Here the task is to find which pressure gives Fe2PdPt (Cmmm) a Fermi velocity of 4.559 ×10⁵ m/s, within 0.006 ×10⁵ m/s, and PBEsol calculations in Quantum ESPRESSO do the work. We're limited here, because the only settings available for a run are 0, 2, 4, 6 and 8 GPa.

Our opening run at 0 GPa yields 4.433 ×10⁵ m/s.

An extreme setting was tried first, and its value is too low. The search therefore moves to the remaining side, starting with 4 GPa, which yields 4.507 ×10⁵ m/s.

The linear estimate from the last two runs is about 6.8 GPa. We take 6 GPa, as close as we can get, which gives 4.536 ×10⁵ m/s.

Following a straight line through the last two results lands us near 7.6 GPa. Running at the closest setting, 8 GPa, we get 4.560 ×10⁵ m/s.

That is within the tolerance of the target, so the search stops here.